To find a crystal among 14 crystals that contain fluorine with a band gap of 4.421 eV (within 0.300 eV), candidates were calculated one after another at the PBEsol level using FLEUR MaX-R8.1. The geometries were taken from earlier relaxations performed with r2SCAN.

The table below gives the known mean atomic mass for all candidates.

```
candidate,structure,mean atomic mass (u)
LiAgF2,P4/mmm,38
YOF,R-3m,41
K3Mg2CdF9,P-3m1,30
YSF,R-3m,47
Sc2In2Sb3F3,C2,74
LiF,zinc blende,13
CaF2,Pnma,26
Rb2KInF6,Fm-3m,44
ZnTlF3,cubic perovskite,65
NaBiF4,R-3m,51
YSeF,R-3m,62
CsAgF3,I4/mcm,60
PbF2,fluorite,82
Cs2GeF6,Fm-3m,50
```

In earlier results for crystals that contain fluorine, crystals with a higher mean atomic mass mostly had a smaller band gap, which guides the selection here. The search starts with Cs2GeF6, which yields a band gap of 6.379 eV. Being too high, this led us to a candidate with a higher mean atomic mass, namely YSeF (62 u), for which the calculation gives 2.624 eV. On a linear estimate from the two most recent results, the target corresponds to a mean atomic mass near 56 u. The closest remaining candidate is CsAgF3, at 60 u. Its result is 0.000 eV. Contrary to the rule of thumb, the result for CsAgF3 moved away from the target, which shows that the mean atomic mass alone does not determine the outcome. With the result below the target, we turned to NaBiF4, whose mean atomic mass of 51 u is lower, and found 4.435 eV. As this value agrees with 4.421 eV within the tolerance, this is the crystal sought, and the search ends here.